The target is a minimum direct gap of 3.3 eV, within 0.1 eV. The candidates are 9 crystals of space group R3. Each run uses PBE+rVV10L in VASP on one candidate. These calculations start from structures relaxed with PBEsol.

The candidates and their known mean atomic mass are listed below.

```
candidate  mean atomic mass (u)
Li2ZrTeO6                 32.87
Cd2WGeO6                  57.73
Li2ZrWO6                  38.49
HfCd2GeO6                 57.19
Zr3Si3N8                  33.57
Hf3Si3N8                  52.27
Cd2GeSnO6                 51.22
Li2ZrMoO6                 29.70
Si3Ge3N8                  29.59
```

Within crystals of space group R3, the minimum direct gap is mostly smaller where the mean atomic mass is higher. This rule from earlier results directs the search.

A first calculation for Cd2WGeO6 yields a minimum direct gap of 1.6 eV. Too low a value calls for a lower mean atomic mass. The next candidate is Li2ZrTeO6, at 32.87 u. The result is 3.3 eV. This value is close enough to the target. No further crystal is checked.